My aim was to find a crystal among 11 crystals of space group P3m1 with a transverse speed of sound of 1.508 km/s, allowing a deviation of 0.080 km/s. Each candidate was calculated separately with MACE-MPA-0 in MACE.

The following table shows the mean nearest-neighbour distance of the candidates, as known from earlier calculations.

| candidate | mean nearest-neighbour distance (Å) |
|---|---|
| AlGa5As5P | 2.458 |
| Ge2SnTeSe2 | 2.793 |
| VCrWN3 | 2.069 |
| AlCuPt | 2.545 |
| TaW2CN2 | 2.182 |
| Ba2SrTi3O9 | 2.055 |
| InCoCu | 2.573 |
| V2Ni6Si3Ge | 2.399 |
| PdPtBiSb | 2.784 |
| NbCrWN3 | 2.110 |
| TaCrWN3 | 2.121 |

Earlier results for crystals of space group P3m1 show that those with a larger mean nearest-neighbour distance mostly have a lower transverse speed of sound. I used this to guide my choice. My first calculation was for NbCrWN3, with a result of 3.711 km/s. Because the result was too high, I looked for a larger mean nearest-neighbour distance and chose Ge2SnTeSe2 at 2.793 Å. I got 1.534 km/s. So this is the crystal I was searching for, and I stopped at this point.